### Selection among crystals of space group P3m1 by transverse speed of sound

Which of 10 crystals of space group P3m1 has a transverse speed of sound of 3.517 km/s, within 0.090 km/s? Candidates were calculated one after another with PET-MAD-S 1.6 in UPET 0.3.1.

For every candidate, the mean atomic mass is available beforehand, as listed below.

| candidate | mean atomic mass (u) |
|---|---|
| NbVBC | 41.67 |
| Hg2TeS | 140.21 |
| In2SbP | 95.59 |
| ScAlIn2N4 | 44.70 |
| NbVCO | 42.96 |
| Hf2WCN2 | 96.81 |
| HfTiPC | 67.34 |
| CuAuPdSn2 | 120.87 |
| GaIn2As3 | 87.35 |
| InCu2Pd2SnBi2 | 123.93 |

Earlier results for crystals of space group P3m1 show that those with a higher mean atomic mass mostly have a lower transverse speed of sound, and this trend guided the choice of candidates.

1. With GaIn2As3 as the first candidate, the transverse speed of sound is 2.296 km/s.
2. With the value below the target, we turned to ScAlIn2N4, whose mean atomic mass is lower at 44.70 u, giving 3.375 km/s.
3. The result falls short of the target. Moving to a lower mean atomic mass, we calculated NbVBC (41.67 u) and obtained 5.169 km/s.
4. With the value above the target, we turned to NbVCO, whose mean atomic mass is higher at 42.96 u, giving 3.458 km/s.

Accordingly, this is the crystal being sought, found after four runs.